**Screening crystals that contain silicon for a wanted minimum direct gap**

Goal: find, among 11 crystals that contain silicon, a crystal whose minimum direct gap is 1.27 eV give or take 0.10 eV. Method: MS2, code: GPAW 26.7.0, one crystal per run. Below is the mean atomic mass of each candidate, known before the search starts.

```
candidate                  mean atomic mass (u)
SiSn (zinc blende)                           73
LiAlSi (half-Heusler)                        21
SiSn (P6_3mc)                                73
SiGe5 (P3m1)                                 65
LiGaSi (half-Heusler)                        35
HfPtSi (half-Heusler)                       134
Mg2Si (antifluorite)                         26
SrSiO3 (cubic perovskite)                    33
MgSiAs2 (I-42d)                              51
SiO2 (P3_221)                                20
SiGeO4 (F-43m)                               27
```

Earlier results for crystals that contain silicon show that those with a higher mean atomic mass mostly have a smaller minimum direct gap. We use this to guide the choice among the candidates.

We start with SiGeO4, which gives 4.47 eV. That is too high, so next we take a crystal with a higher mean atomic mass: SiSn (zinc blende), whose mean atomic mass is 73 u. It gives 1.33 eV. SiSn (zinc blende) gives 1.33 eV, within tolerance. We needed two runs to find it.